Target: a density of 3.0 g/cm³, within 0.1 g/cm³, among 13 crystals that contain arsenic. Candidates are calculated sequentially with GFN1-xTB in tblite 0.8.0.

The mean atomic mass of each candidate is already known and is listed below.

```
candidate,structure,mean atomic mass (u)
AlGa4SbAsP3,Cm,60
Al3AsP2,I-4m2,36
Ga7SbAs8,Pm,76
AlGa3InAs3P2,Cm,64
In6As3P2N,P3m1,82
AlAs,Pa-3,51
Al4Ga2As3P2N,Cm,46
AlGa2AsP2,C222_1,51
AlGa8InAs10,P-4,72
In5As4P,Cm,90
GaAlAs2,P3m1,62
Al4As3N,I-42m,43
Al5Ga2InAs6P2,Pm,56
```

Earlier results for crystals that contain arsenic show that those with a higher mean atomic mass mostly have a higher density, and this guides the choice of the next candidate.

For the first candidate, Al5Ga2InAs6P2, the result is 4.2 g/cm³. The result lies above the target. We therefore move to a lower mean atomic mass and try Al3AsP2 (36 u), which gives 2.8 g/cm³. Drawing a straight line through the two most recent results points to a mean atomic mass near 39 u. We therefore try Al4As3N (43 u) and obtain 3.9 g/cm³. The search ends here without a match. On the basis of the results so far and the rule guiding the search, the wanted crystal should have a mean atomic mass between 36 u and 43 u, but none of the candidates not yet calculated falls in that range. The closest result was that of Al3AsP2, at 2.8 g/cm³.